This section determines, by calculation with HSE06 in VASP, the strain along [110] under uniaxial stress that gives ZnGeP2 (I-42d) a band gap of 1.914 eV to within 0.007 eV. At settings other than 0, +1, +2 and +3 %, no runs could be done.

Starting at 0 %, one obtains 1.960 eV. The value from the first run is too high, and that run used the extreme setting. Accordingly, the search continues on the one remaining side with +1 %, which gives 1.952 eV. The last step went in the right direction but not far enough. The next run is at +2 %, further along, and gives 1.919 eV. The deviation from the target is now within the tolerance, and the search is concluded.

Each of the runs discussed above appears in the table below, in order of execution.

| strain (%) | band gap (eV) |
|---|---|
| 0 | 1.960 |
| 1 | 1.952 |
| 2 | 1.919 |